For K4ZnP2 (R-3m), the minimum direct gap depends on the biaxial strain in the (0001) plane. Runs with PBEsol in the unnamed code are used to find where it equals 1.02 eV, within 0.01 eV. Calculations can be run only at the settings 0, +1.5, +3 and +4.5 %.

The search starts at 0 %, where the value is 1.07 eV.

With the first run at the edge of the range and its value too high, one side of the range is closed. The next run is at +1.5 %. Its value is 1.01 eV. This lies within the tolerance. The search ends here.